Target formation energy among crystals of 5 elements

The aim is to find which of 13 crystals of 5 elements has a formation energy of -3.3232 eV/atom, within 0.1000 eV/atom. The formation energy is calculated with PBEsol in VASP, one candidate at a time.

From earlier calculations, the candidates have the following volumes per atom.

```
candidate	volume per atom (Å³)
CsCaHfNbO6 (F-43m)	13.6
CaMgZn2Sn2Se8 (C2)	27.8
CdSnPbTe2Se (Cm)	29.0
LaLuScAlO6 (R3)	12.6
MnCu4HgGe2Te8 (Amm2)	27.4
Al2Ga5InSb2P6 (Fmm2)	22.7
In4Si2GeSnO14 (Cm)	12.9
HfTiSn2Pb4O12 (I4mm)	13.4
HgSn2PbTe3Se (Amm2)	30.3
LaYSiGeO7 (P1)	14.1
Ge2Bi2Te3SeS (Cm)	28.9
Cs2InAgBr2Cl4 (I4/mmm)	29.5
Cs2K3LiTeO2 (P-4m2)	31.9
```

The choice is guided by earlier results for crystals of 5 elements: where the volume per atom is larger, the formation energy is mostly higher as well.

We start with Cs2InAgBr2Cl4, which gives -1.3852 eV/atom. The result is too high. Next is LaYSiGeO7, whose volume per atom is smaller (14.1 Å³), giving -2.9937 eV/atom. Too high, so we move to a smaller volume per atom: In4Si2GeSnO14, with 12.9 Å³, gives -1.9849 eV/atom. The rule of thumb fails for In4Si2GeSnO14, whose result moved away from the target. So the volume per atom alone does not determine the outcome. The search continues. To lower the result, LaLuScAlO6 is chosen for its smaller volume per atom of 12.6 Å³. It gives -3.3450 eV/atom. The result is within tolerance, and the search ends with this crystal after four runs.